# InP (zinc blende): mean nearest-neighbour distance against strain along [110] under uniaxial stress

At which strain along [110] under uniaxial stress does the mean nearest-neighbour distance of InP (zinc blende) reach 2.5353 Å, within 0.0005 Å? Calculations with r2SCAN+D3(BJ) in GPAW answer this. The settings available for runs are -1.5, -1, -0.5 and 0 %, and no others.

At 0 %, the first run yields 2.5445 Å. The value so far is too high. We know that stretching a crystal usually moves its atoms apart. This points to −0.5 % as the next setting. It gives 2.5413 Å. Drawing a straight line through the last two results gives about −1.44 %. The nearest setting we can use is −1.5 %. There the value is 2.5353 Å. The tolerance is met, so the search ends. It took three runs in total.